Screening crystals that contain aluminium for a given band gap

The aim is to find which of 14 crystals that contain aluminium has a band gap of 1.273 eV, within 0.100 eV. The band gap is calculated with revPBE in GPAW 26.7.0, one candidate at a time.

The table below lists the volume per atom of each candidate, taken from earlier calculations.

```json
[
  {"candidate": "LaAl3Cu", "structure": "I4mm", "volume per atom (Å³)": 20.18},
  {"candidate": "ScAl2GaO6", "structure": "R3", "volume per atom (Å³)": 10.10},
  {"candidate": "InAlSb2", "structure": "R3m", "volume per atom (Å³)": 33.65},
  {"candidate": "AlInSbAs", "structure": "R3m", "volume per atom (Å³)": 30.27},
  {"candidate": "GaAlN2", "structure": "P-4m2", "volume per atom (Å³)": 11.59},
  {"candidate": "InAlSb2", "structure": "P-4m2", "volume per atom (Å³)": 33.58},
  {"candidate": "AlInO3", "structure": "R-3c", "volume per atom (Å³)": 10.51},
  {"candidate": "Al2Mo", "structure": "I4/mmm", "volume per atom (Å³)": 15.66},
  {"candidate": "AlGa3Sb4", "structure": "P3m1", "volume per atom (Å³)": 30.69},
  {"candidate": "Al5Ga3As7P", "structure": "Cm", "volume per atom (Å³)": 23.79},
  {"candidate": "LaAl3Au", "structure": "I4mm", "volume per atom (Å³)": 21.46},
  {"candidate": "Al2BN3", "structure": "I-4m2", "volume per atom (Å³)": 9.15},
  {"candidate": "AlBPN", "structure": "P3m1", "volume per atom (Å³)": 11.82},
  {"candidate": "AlBAs2", "structure": "P-4m2", "volume per atom (Å³)": 18.84}
]
```

Earlier results for crystals that contain aluminium indicate that the volume per atom and the band gap mostly move in opposite directions. Candidates with a larger volume per atom are therefore expected to have a smaller band gap.

The search begins with InAlSb2 (R3m), and the calculation gives 0.186 eV. The value falls short of the target. The next choice is Al5Ga3As7P, which has a smaller volume per atom of 23.79 Å³, and the calculation gives 1.175 eV. This crystal meets the target of 1.273 eV within the tolerance, and the search ends after two runs.